Calculations with PBE+D3(BJ) in VASP are used to determine the biaxial strain in the (0001) plane at which W3MoS8 (P-6m2) has a density of 7.026 g/cm³, within 0.010 g/cm³. Calculations are available only at 0, +0.75, +1.5 and +2.25 %, so the question can be answered only for these settings.

Starting at 0 %, the calculation returns 7.199 g/cm³.

Given that stretching a crystal usually lowers its density, and that the present value is too high, the setting +1.5 % follows. Its result is 7.022 g/cm³. This lies within the tolerance, and the search ends.